The question here is which of 11 films that contain tantalum reaches a density of states near the Fermi level of 1.072 states/eV per atom, give or take 0.030 states/eV per atom. We calculated the density of states near the Fermi level one candidate at a time, using PBEsol in the unnamed code. We start from the mean nearest-neighbour distances of the candidates, which were calculated before:

| candidate | crystal structure | film | mean nearest-neighbour distance (Å) |
|---|---|---|---|
| Ta5As4(110) | I4/m | 13.8 Å | 2.61 |
| TaMo3N4(010) | C2/m | 7.2 Å | 2.09 |
| ZrTa4C5(100) | C2/m | 18.3 Å | 2.16 |
| HfTa2Si3C6(11-20) | – | 10 Å, Hf at the surface | 1.92 |
| Ta2V7(111) | – | 8 Å, Ta at the surface | 2.49 |
| ZrTaC2(010) | C2/m | 4.8 Å | 2.18 |
| Ta5CoMo4(110) | P4/mmm | 9.0 Å | 2.64 |
| Ta8Co(110) | I4/mmm | 13.5 Å | 2.71 |
| TaMoN(101) | P4/nmm | 8.6 Å | 2.11 |
| HfTaNbC3(100) | Imm2 | 9.5 Å | 2.16 |
| Ta2Ni3(100) | P4/nmm | 6.3 Å | 2.47 |

Previous results for films that contain tantalum suggest that the mean nearest-neighbour distance and the density of states near the Fermi level tend to rise together: a larger mean nearest-neighbour distance mostly means a higher density of states near the Fermi level. We let this guide our choice.

For TaMo3N4(010), our first candidate, we get a density of states near the Fermi level of 0.557 states/eV per atom. The result is too low. Ta2V7(111), with a mean nearest-neighbour distance of 2.49 Å, is a candidate with a larger mean nearest-neighbour distance, and it gives 1.490 states/eV per atom. Since this is too high, the next candidate should have a smaller mean nearest-neighbour distance. We chose ZrTaC2(010) (2.18 Å) and got 0.438 states/eV per atom. That falls short of the target. Moving to a larger mean nearest-neighbour distance, we tried Ta2Ni3(100) at 2.47 Å, which gives 1.088 states/eV per atom. This crystal fits the target of 1.072 states/eV per atom, and the search ends after four runs.